The target is a maximum zone-centre phonon frequency without LO shift of 261.3 cm⁻¹ for InFeCo2 (Heusler), with a tolerance of 1.0 cm⁻¹. Runs with PBEsol in GPAW 26.7.0 are made at different values of the pressure until it is met. Calculations are available only at 0, 3, 6 and 9 GPa.

The first setting tried is 9 GPa. It gives 268.0 cm⁻¹. The opening run, at an outermost setting, returned a value above the target. All remaining candidates lie on one side of it. The search continues with 6 GPa, which gives 261.6 cm⁻¹. This result is within the tolerance. No further run is needed.